Calculations with r2SCAN+D3(BJ) in VASP are used to find the pressure that brings the density of MgCu2F12 (P-4m2) to 3.422 g/cm³, within 0.009 g/cm³. Calculations are available only at the following settings: 0, 0.5, 1 and 2 GPa.

The run at 0 GPa comes first and gives 3.317 g/cm³. The result is too low, and because pressure raises the density, the next setting is 1 GPa. It yields 3.417 g/cm³. The value falls inside the tolerance around the target, 3.422 g/cm³, and the search ends.